Finding the biaxial strain in the (10-10) plane at which Ga5BAs6 (P3m1) reaches a target density

Goal: find the biaxial strain in the (10-10) plane that gives Ga5BAs6 (P3m1) a density of 5.22 g/cm³, to within 0.02 g/cm³. Method: GFN1-xTB in tblite. The setting is limited to a fixed set. It can take -3, -1.5, 0, +1.5 and +3 %, and nothing in between.

The first run is at 0 %. It gives 5.05 g/cm³. The current result is too low. We know that stretching a crystal usually lowers its density. So we move to -3 %. The result there is 5.21 g/cm³. The tolerance is met, and no further run is needed.